Finding a crystal with a wanted band gap among crystals of space group Cm that contain sulfur

The task is to find which of 9 crystals of space group Cm that contain sulfur comes to a band gap of 0.20 eV, allowing 0.05 eV. The candidates are calculated with optB88-vdW in VASP 6.6.1, one at a time. For the relaxation of the crystal structures, PBEsol was used, a different method from the one behind these values.

Before the search starts, the mean atomic mass of each candidate is known. The values are given below.

```
candidate   mean atomic mass (u)
CsK3SeS5                      49
Cs4V2S5                       72
Cd2Sn2SeS3                    80
CsK3S6                        44
Cd5HgTe5S                    119
Ge5Te2Se2S                    81
Cs4Cr2S5                      72
Cd5PbSe3S3                    92
Sn2TeS                        99
```

Earlier results for crystals of space group Cm that contain sulfur show that those with a higher mean atomic mass mostly have a lower value of the band gap. This was used to guide the choice of candidates.

Starting with Ge5Te2Se2S, the band gap comes out as 0.35 eV.

This is too high, so the next candidate has a higher mean atomic mass: Cd5PbSe3S3, with 92 u. It gives 0.77 eV.

The result for Cd5PbSe3S3 moved away from the target, against the rule of thumb, so the mean atomic mass is not all that counts. The search goes on from here. Since the result is above the target, a crystal with a higher mean atomic mass is chosen next. This is Cd5HgTe5S, whose mean atomic mass is 119 u, and it gives 0.19 eV.

This result is close enough to the target of 0.20 eV, so the search ends with this crystal after three runs.